We want the biaxial strain in its plane that brings the minimum direct gap of Ga2SeS (single layer) to 1.95 eV. A deviation of up to 0.02 eV is accepted. The runs use PBEsol, in GPAW. The available settings are -2, -1, 0, +1 and +2 %. No others can be run.

The first run is at 0 %. It gives 2.36 eV.

That is too high. A second point is needed to see the trend. At -1 % the value is 2.41 eV.

That took us further from the target. A run on the other side, at +2 %, gives 1.96 eV.

At +2 % the result, 1.96 eV, is on target. We stop here, after three runs.